The study seeks the pressure at which ZrGePb2N4 (Cm) has a band gap of 1.46 eV, within 0.02 eV. We run revPBE in GPAW to find it. The structures come from a prior relaxation with PBEsol. Runs are available at 0, 5, 10, 15 and 20 GPa and at no other setting.

Our first run uses 15 GPa and returns 1.49 eV. The value lies above the target. With only one run, the direction is unclear, so a second run at 5 GPa follows and gives 1.66 eV. Since the result moves away from the target, we turn to the other side and run at 20 GPa, which gives 1.45 eV. The value is close enough to the target, so the search concludes after three runs. Between the runs, the value would reach exactly 1.46 eV at about 18.75 GPa.